Using MACE-MPA-0 in MACE, we work through 10 point defects in crystals that contain gallium, one at a time, in search of a substitution energy of 3.5 eV within 0.2 eV. Previous calculations already determine the change in volume per atom for every candidate, which the table summarises.

```
candidate   crystal structure                                                               defect  change in volume (%)
AlGa5N6                  P3m1                                           Ge-doped, cell of 48 atoms                  3.17
Ga4GeSb2Se              I-42m                                            S-doped, cell of 40 atoms                 -1.50
GaB5As6                    Cm                                           Ge-doped, cell of 36 atoms                 -0.22
GaInSb2                   R3m                                           Cd-doped, cell of 32 atoms                 -0.13
Sc2GaN3                 P-3m1                                           In-doped, cell of 24 atoms                  0.97
YScGaN3                  P3m1    C-doped, −3% biaxial strain in the (0001) plane, cell of 24 atoms                  0.33
Lu3GaO6                   R-3                                           Cd-doped, cell of 40 atoms                  2.38
MgScGaSnN4                 Pm  Si-doped, +3.6% biaxial strain in the (100) plane, cell of 32 atoms                  3.05
Mn3Ga                   Fm-3m                                           Fe-doped, cell of 32 atoms                  0.22
Ga2CuAsSe2              I-4m2                                           Br-doped, cell of 30 atoms                  1.15
```

Among point defects in crystals that contain gallium, a larger change in volume per atom mostly goes with a higher substitution energy, according to earlier results. The search uses this to pick the next candidate.

Our first calculation, for Ge-doped GaB5As6, gives a substitution energy of 0.8 eV. To bring the result up, we take a crystal with a larger change in volume per atom, namely Br-doped Ga2CuAsSe2 at 1.15 %. Its result is 0.2 eV. With Br-doped Ga2CuAsSe2, the search moves away from the target instead of toward it, so the change in volume per atom is not the only factor. We continue with Ge-doped AlGa5N6, whose change in volume per atom is larger at 3.17 %, because the last result is too low. This yields 5.1 eV. A straight line through the last two results puts the target at a change in volume per atom of about 2.51 %. Of the remaining candidates, Cd-doped Lu3GaO6 comes closest, with 2.38 %, and gives 3.5 eV. With this value within the tolerance, the search has found its crystal after four runs.